The task is to pick, from 14 crystals that contain phosphorus, a crystal whose band gap is 9.977 eV, within 0.200 eV. The band gap is computed with PBE0@PBE in GPAW 26.7.0, one candidate after another. The atomic positions and cell shapes were taken from a prior PBEsol relaxation.

The mean atomic mass is already known for every candidate, as listed below.

```
candidate   structure  mean atomic mass (u)
LuGaAsP          Pmm2                    88
BaMg2P2         P-3m1                    50
Cd2P3Cl          C2/c                    59
AlGa3P4         P-43m                    45
AlInAsP            Pm                    62
Al8SbAs3P4        R3m                    43
BPO4           P3_121                    18
BPO4               C2                    18
Ga3As2P        P6_3mc                    65
AlGaAsP        Pmc2_1                    51
Al4Ga4AsP7       P3m1                    42
Ga3AsP2O12         C2                    30
Hg2P3Cl          C2/c                    88
RbSrInP2        P-4m2                    70
```

To choose the next candidate, it helps that for crystals that contain phosphorus a higher mean atomic mass has mostly gone with a smaller band gap in earlier results.

1. I started with Ga3AsP2O12, whose band gap comes out as 6.502 eV.
2. Since the result is too low, I moved to a crystal with a lower mean atomic mass, namely BPO4 (P3_121) (18 u), which gives 10.048 eV.

So this is the one, and the search ends after two runs.